Screening crystals of four elements by maximum zone-centre phonon frequency without LO shift

We search 14 crystals of four elements for one with a maximum zone-centre phonon frequency without LO shift of 692.5 cm⁻¹ within 20.0 cm⁻¹, calculating the maximum zone-centre phonon frequency without LO shift with MACE-MPA-0 in MACE 0.3.16 for one candidate at a time. The table collects the mean atomic mass of the candidates, which we know before starting.

\begin{tabular}{lr}
\hline
candidate & mean atomic mass (u) \\
\hline
Ca2NbSbO6 (P4/mmm) & 39.1 \\
ZrTi2NbN4 (P4mm) & 42.0 \\
Sr2ZrTiSe6 (P4/mmm) & 78.8 \\
Hf2VWO8 (C2/m) & 60.0 \\
NaLaHf2O6 (P4/mmm) & 61.5 \\
ZrHfTa2O8 (P-4m2) & 63.3 \\
Mg3Cd2Se2S3 (R3m) & 55.2 \\
InCuSnO4 (Pmc2\_1) & 51.6 \\
Li2TaNbO6 (Fm-3m) & 38.4 \\
Y2GaInO6 (P-6m2) & 45.8 \\
FeBiSO2 (P4mm) & 65.8 \\
YScIn2N4 (I-4m2) & 52.4 \\
TiCuAgRu (P4mm) & 80.1 \\
MgZn2CdSe4 (Cm) & 72.9 \\
\hline
\end{tabular}

We rely on earlier results for crystals of four elements, in which a higher mean atomic mass mostly accompanies a lower maximum zone-centre phonon frequency without LO shift, to select among the candidates.

Starting with ZrHfTa2O8, we find a maximum zone-centre phonon frequency without LO shift of 611.6 cm⁻¹. Being below the target, this points to a crystal with a lower mean atomic mass, and Hf2VWO8, at 60.0 u, yields 700.9 cm⁻¹. With this result, the search finds the crystal that matches the target of 692.5 cm⁻¹.